Hunting for a particular formation energy among crystals of space group P-6m2

Among 14 crystals of space group P-6m2, is there one whose formation energy comes to −1.5845 eV/atom, within 0.0700 eV/atom? The formation energy of each candidate is worked out in turn, using SevenNet-l3i5 in SevenNet 0.13.0.

The table below gives the mean atomic mass, already known, for each of the candidates.

```
candidate,mean atomic mass (u)
Ti2PBr,51.7
NbMoAs2,84.7
KCaCO3F,22.6
Hg3AsP,141.5
LuYIr6B3C,121.8
TaReB4,68.4
Ba2Sc2As2C,75.2
BaSrTi2S6,51.3
MgCuO2,30.0
Al3Cu3Ag2,60.9
Ta2Nb3C5,70.1
TaNb2CN2,67.8
InCo4Ge,70.5
TiMo2C3,46.0
```

Looking at earlier results for crystals of space group P-6m2, a higher mean atomic mass generally comes with a higher formation energy. This trend, limited to crystals of space group P-6m2, shapes the search.

For TiMo2C3, the first crystal calculated, the formation energy is −0.2413 eV/atom. That is too high, so the next candidate should have a lower mean atomic mass: KCaCO3F, with 22.6 u. It gives −2.4672 eV/atom. From the last two results, the linear estimate is a mean atomic mass of about 31.9 u. MgCuO2 comes nearest among those not yet tried, with 30.0 u, and gives −1.5576 eV/atom. The search ends with MgCuO2, which gives −1.5576 eV/atom and so meets the target, after three runs.